# Selecting from crystals of space group P3m1 by density

Using VASP 6.6.1 with LDA, we screen 11 crystals of space group P3m1 one by one for a density of 6.98 g/cm³ within 0.30 g/cm³. The mean atomic mass, already known, is listed for each candidate:

```
candidate   mean atomic mass (u)
HfTeSe                    128.35
NbSi3Ge2C2                 43.31
Si5SnC6                    27.60
MgZn2S3                    41.87
Al6As5N                    45.88
Mo2TeS3                    69.28
PtTeSe                    133.88
WMo3N4                     65.96
VWTe2Se2                  107.99
Si3SnO8                    27.58
Ga2SeS                     62.62
```

Earlier results show that crystals of space group P3m1 with a higher mean atomic mass mostly have a higher density. The selection follows this trend. For Al6As5N, the first candidate, the density is 3.75 g/cm³. This is too low, so a crystal with a higher mean atomic mass follows: VWTe2Se2 (107.99 u), giving 8.40 g/cm³. Too high. A lower mean atomic mass is needed, so Mo2TeS3 (mean atomic mass 69.28 u) is calculated, giving 6.20 g/cm³. The search ends without a match. The results so far and the guiding rule place the wanted mean atomic mass between 69.28 u and 107.99 u, but no untried candidate falls in this interval. The closest result is that of Mo2TeS3, at 6.20 g/cm³.